Task: find the biaxial strain in the (0001) plane at which the volume per atom of SiC (P6_3mc) reaches 11.13 Å³, within 0.04 Å³. Calculations with AM05 in ABINIT 10.8.3 answer this. The available settings are limited to 0, +1.5, +3 and +4.5 %. No other values can be run.

At 0 %, the result is 10.29 Å³. The value is too low. Since stretching a crystal usually gives it more volume, the next run uses +3 %, which gives 10.86 Å³.

A straight line through the last two runs reaches the target near +4.4 %. The nearest available setting, +4.5 %, gives 11.14 Å³. This is close enough to 11.13 Å³. The search is complete.